Matching a desired elastic constant C11 within a set of crystals of space group Pm-3m

Which of 10 crystals of space group Pm-3m has an elastic constant C11 of 367.9 GPa, within 10.0 GPa? To find out, we calculate the elastic constant C11 of one candidate after another with r2SCAN in VASP. Earlier calculations provide the mean nearest-neighbour distance for every candidate, as summarised below.

```
candidate	mean nearest-neighbour distance (Å)
YRh3B	2.2624
Ba3GeO	2.9074
In	3.0417
Y3InP4	2.8321
Sc3InO	2.4057
K3SF	2.7166
Hf3MoC4	2.2786
LaY3Se4	2.9277
Sc3InN4	2.2768
Cd3SnO	2.5255
```

Among crystals of space group Pm-3m, a larger mean nearest-neighbour distance has mostly gone together with a lower elastic constant C11 in earlier results. The search uses this as a guide.

We start with K3SF, which gives 66.6 GPa. To bring the value up, we go to a smaller mean nearest-neighbour distance. The candidate YRh3B, at 2.2624 Å, gives 371.9 GPa. This is the crystal that was looked for, so the search ends here.